# In2SbN (R3m): adjusting strain along [11-20] under uniaxial stress to reach a chosen transverse strain

Goal: find the strain along [11-20] under uniaxial stress at which the transverse strain of In2SbN (R3m) reaches 0.3 %, within 0.1 %. We run r2SCAN calculations in VASP. We can run the calculations only at -1.5, -0.75, +0.75 and +1.5 %.

The run at +0.75 % gives -0.2 %. So far the value is too low, and a crystal that is stretched in one direction usually shrinks across it. This points to -0.75 % as the next setting. It gives 0.2 %. That lies close enough to 0.3 %, and the search ends after two runs.